Which of 14 crystals that contain magnesium has a band gap within 0.200 eV of 4.416 eV? Candidates are calculated one by one with WC in SIESTA 5.4.2. The crystal structures were relaxed with PBEsol before these calculations. The following table gives the known mean atomic mass of each candidate.

```
candidate,mean atomic mass (u)
Mg2SiO4 (spinel),20
MgZn2CdO4 (P3m1),41
MgCdNiO3 (Cmcm),41
MgCdCu2O4 (Pm),41
MgCo2Si (Heusler),43
Sr2MgWO6 (Fm-3m),48
MgSiO3 (C2/m),20
MgCdB4H16 (Cmm2),9
Mg6SbPN2 (P4/mmm),33
MgMnGe (P4/nmm),51
MgCd4Te2Se3 (R3m),97
Mg4ZrTiO8 (C2/m),26
Mg2ReB6 (P6/mmm),33
MgCdCuO3 (Cmcm),41
```

The candidates are crystals that contain magnesium. For such crystals that contain magnesium, earlier results link a higher mean atomic mass with a smaller band gap in most cases. The choice relies on this link. MgCd4Te2Se3 is calculated first and gives 0.404 eV. Since the value is below the target, a crystal with a lower mean atomic mass is chosen next. This is MgMnGe (51 u), which gives 0.000 eV. The value for MgMnGe went the wrong way, which shows that mean atomic mass does not fully determine the result. The search continues. Since the value is below the target, a crystal with a lower mean atomic mass is chosen next. This is MgCdB4H16 (9 u), which gives 4.489 eV. This is within the tolerance. The search ends after three runs with this crystal.